The aim is to find which of 15 crystals of space group P4/mmm that contain oxygen has an elastic constant C11 of 246.96 GPa, within 7.00 GPa. The elastic constant C11 is calculated for one candidate at a time with MACE-MPA-0 in MACE. The formation energy of each candidate is known from earlier calculations and is listed in the table below.

| candidate | formation energy (eV/atom) |
|---|---|
| Cs2TaNbO6 | -2.43 |
| GdTiSO2 | -2.52 |
| Eu2TiSnO6 | -2.78 |
| YTiSO2 | -2.46 |
| Ba2TaOsO6 | -2.47 |
| CsLaHf2O6 | -3.37 |
| SrCaHf2O6 | -3.46 |
| Sr2ScTaO6 | -3.30 |
| ScTaCd2O6 | -2.26 |
| TiPbSO2 | -1.82 |
| TiPbTeO2 | -1.29 |
| BaPbO2 | -1.84 |
| KYNb2O6 | -2.71 |
| Sc2BiIO4 | -2.46 |
| PrTiSO2 | -2.55 |

The next candidate was chosen using a trend from earlier results for crystals of space group P4/mmm that contain oxygen: a higher formation energy mostly goes with a lower elastic constant C11.

We start with ScTaCd2O6, which gives an elastic constant C11 of 319.78 GPa. This is too high, so a crystal with a higher formation energy is next: TiPbSO2, whose formation energy is -1.82 eV/atom. It gives 245.76 GPa. This is within the tolerance, and the search ended after two runs with this crystal.